Which share of Y replaced by Lu brings YB2 (P6/mmm) to the wanted transverse speed of sound?

We calculate the transverse speed of sound of YB2 (P6/mmm) with PET-OMAD-S in UPET at several values of the share of Y replaced by Lu, and stop when it reaches 4.485 km/s within 0.080 km/s. We restrict the search to 0, 33.3, 66.7 and 100 %, since the setup allows runs at these settings only.

At 100 %, the first calculation yields 3.684 km/s. At the outermost setting the first run gives a value that is too low. The remaining candidates all lie on one side, and the next run, with 33.3 %, gives 4.651 km/s. The next run, at 66.7 %, lies between 33.3 % and 100 %, whose results enclose the target. It gives 4.263 km/s. The target of 4.485 km/s lies between the results for 33.3 % and 66.7 %, two neighbouring settings, but neither result falls within the tolerance. The closest is 33.3 %, with 4.651 km/s. A straight line between the two results reaches the target at about 48 %.